We want to find the biaxial strain in the (100) plane at which the mean nearest-neighbour distance of Cd4HgSe5 (I-4m2) reaches 2.6277 Å, within 0.0010 Å. To answer this, we run Stillinger-Weber calculations in LAMMPS 22 Jul 2025. For this question, results are available only for 0, +1, +2 and +3 %.

We start with 0 % and obtain 2.6216 Å. The result is too low. Physics helps with the next choice here: stretching a crystal usually moves its atoms apart. Following this, we move to +2 %, which gives 2.6343 Å. Fitting a straight line to the last two points, we expect the target at roughly +1.0 %. The closest available choice, +1 %, yields 2.6279 Å. This value is close enough to the target, so the search is finished.